For 9 crystals that contain caesium, the question is which one has a longitudinal speed of sound of 2.310 km/s, give or take 0.200 km/s. The longitudinal speed of sound of each candidate is calculated in turn with SevenNet-l3i5 in SevenNet 0.13.0. Earlier calculations give the mean nearest-neighbour distance for every candidate, as listed here.

| candidate | structure | mean nearest-neighbour distance (Å) |
|---|---|---|
| CsAlS2 | C2/c | 2.632 |
| Cs3KBr4 | Im-3m | 3.748 |
| Cs4TlF5 | C2/m | 2.941 |
| CsK3Br4 | Im-3m | 3.602 |
| CsLiTa2O6 | P4/mmm | 2.187 |
| CsRbClF | P4mm | 2.960 |
| Cs2CdF4 | I4/mmm | 2.478 |
| CsKSiF6 | F-43m | 2.034 |
| Cs2TaNbO6 | P4/mmm | 2.244 |

Earlier results for crystals that contain caesium show that those with a larger mean nearest-neighbour distance mostly have a lower longitudinal speed of sound. This guides the choice of candidates.

A first calculation for Cs4TlF5 yields a longitudinal speed of sound of 2.620 km/s. That is too high, so a crystal with a larger mean nearest-neighbour distance comes next: CsRbClF, with 2.960 Å. It gives 2.337 km/s. This crystal is the one that was looked for, found after two runs.